Using the unnamed code and r2SCAN+D3(BJ), the band gap of 8 sheets that contain germanium is calculated candidate by candidate until one reaches 0.83 eV within 0.04 eV.

Before starting, we collect the mean nearest-neighbour distance of each candidate from earlier calculations in a table.

```
candidate          form  mean nearest-neighbour distance (Å)
TiGeTe6    single layer                                 2.78
Ge3As2P        2 layers                                 2.39
GeBiTe3        3 layers                                 2.67
InGeTe3    single layer                                 2.63
GeSnS4         2 layers                                 2.26
GeSbTe3        2 layers                                 2.65
GeAsSe     single layer                                 2.39
GeSn2Se5S      3 layers                                 2.59
```

Among sheets that contain germanium, earlier results show that the band gap is mostly smaller where the mean nearest-neighbour distance is larger. This rule guides the search.

Starting with TiGeTe6, the calculation gives a band gap of 0.56 eV. Too low, then. Next is GeBiTe3, whose mean nearest-neighbour distance of 2.67 Å is smaller, and it yields 0.84 eV. Here we have found the crystal in question, and no further run is needed.